Here we search among 8 sheets that contain zirconium for a crystal with an ionisation energy of 6.64 eV, give or take 0.04 eV. Each candidate is calculated separately with LDA in Quantum ESPRESSO 7.5. It is important to know that the atomic positions and cell shapes came from an earlier relaxation with r2SCAN+D3(BJ).

Earlier calculations have already provided the band gap for every candidate, as shown in the table below.

| candidate | form | band gap (eV) |
|---|---|---|
| Zr2Se3S | single layer | 0.5 |
| ZrBrN | single layer | 1.8 |
| ZrSn3Se8 | 2 layers | 0.2 |
| ZrS2 | 5 layers | 0.9 |
| ZrHfS4 | 2 layers | 1.0 |
| ZrMo2O8 | single layer | 3.2 |
| ZrSe3 | 2 layers | 0.3 |
| ZrNCl | 2 layers | 1.8 |

We can let earlier results guide the search. Among sheets that contain zirconium, those with a larger band gap have mostly also shown a higher ionisation energy.

We begin with Zr2Se3S, whose ionisation energy comes out as 5.94 eV.

This is too low, so we next try a crystal with a larger band gap: ZrHfS4, whose band gap is 1.0 eV. It gives 6.55 eV.

Since the result is too low, the next candidate should have a larger band gap. ZrBrN, at 1.8 eV, gives 6.65 eV.

So this is the crystal we were looking for, with a result close enough to 6.64 eV. The search took three runs.